Protocol: the strain along [11-20] under uniaxial stress needed for a target volume per atom of NbCrSi (P-62m)

I want to find the strain along [11-20] under uniaxial stress at which NbCrSi (P-62m) has a volume per atom of 14.224 Å³, within 0.006 Å³. For this, I run PET-OMat-S calculations in UPET. My calculations are restricted to the settings -0.8, 0, +0.8 and +1.6 %, so I cannot evaluate any value in between.

At +1.6 %, the first calculation yields 14.274 Å³. The result so far is too high. Since stretching a crystal usually gives it more volume, I move to 0 %, which gives 14.190 Å³.

From a straight line through the last two results, I expect the target near +0.65 %. At +0.8 %, the nearest setting I can use, the result is 14.228 Å³. This is within the tolerance, so I stop here.